Target: a band gap of 3.5 eV, within 0.1 eV, among 8 crystals that contain nitrogen. Candidates are computed in turn with PBEsol in Quantum ESPRESSO 7.5. The geometries used here were relaxed with PBE beforehand. Each candidate's mean atomic mass is known beforehand and listed below.

```
candidate  structure  mean atomic mass (u)
WN           WC type                  98.9
Si2GeN4       P2_1/m                  26.4
Ta2VN3         P-6m2                  75.8
Ta3NbN4O4         Cm                  63.0
GaIn5N6           Cm                  60.7
Ge5SnN8        F-43m                  42.4
HfTiN2        P4/nmm                  63.6
Sc3AlN4         R-3m                  27.2
```

For crystals that contain nitrogen, earlier results suggest that the band gap is mostly smaller where the mean atomic mass is higher, so the choice follows the mean atomic mass. First candidate: HfTiN2, with a band gap of 0.0 eV. The result is too low. Next comes Si2GeN4, whose mean atomic mass is lower (26.4 u). It gives 3.4 eV. That matches the target of 3.5 eV, so this is the crystal sought, found after two runs.